### Search among crystals of space group Pm-3m for a chosen shear modulus

Among 11 crystals of space group Pm-3m, which has a shear modulus of 37.23 GPa, within 2.00 GPa? To find out, we calculated the shear modulus of one candidate at a time with SevenNet-l3i5 in SevenNet.

The table below gives the mean nearest-neighbour distance for each candidate, as obtained in earlier calculations.

\begin{tabular}{lr}
\hline
candidate & mean nearest-neighbour distance (Å) \\
\hline
Mg3SnO & 2.3398 \\
Ca3AuN & 2.6227 \\
Sc3ZnO & 2.3733 \\
CeIr3B & 2.3191 \\
Se & 2.8277 \\
Mn3In4Ni8Re & 2.6083 \\
Bi & 3.2766 \\
Co4N & 2.0174 \\
Ta3AlC & 2.3073 \\
Sc3CdC & 2.4711 \\
Ta4CN3 & 2.2149 \\
\hline
\end{tabular}

In earlier results for crystals of space group Pm-3m, the mean nearest-neighbour distance and the shear modulus mostly move in opposite directions, so that a larger mean nearest-neighbour distance goes with a lower shear modulus. We use this to pick candidates. A first calculation for Mg3SnO gives 30.60 GPa. Since the result is too low, we moved to a smaller mean nearest-neighbour distance and calculated Ta4CN3 (2.2149 Å), obtaining 79.01 GPa. The linear estimate based on the last two results is a mean nearest-neighbour distance of about 2.3227 Å. We therefore calculated CeIr3B, whose mean nearest-neighbour distance of 2.3191 Å is the closest among those left, and obtained 37.62 GPa. This crystal is the one we were looking for, and the search ends here.